Search over thickness of a film with (11-20) faces for GeTe (R3m). Goal: electron affinity 4.057 eV ± 0.004 eV. Each run uses LDA in GPAW. Geometry relaxation was done separately, with PBEsol. Runs are available only at 4.2, 8.3, 12.5 and 16.6 Å.

Run 1 at 8.3 Å yields 4.101 eV.

Too high. With one run the direction is unknown, so a second run is made at 4.2 Å: 4.056 eV. This is within tolerance. The search ends.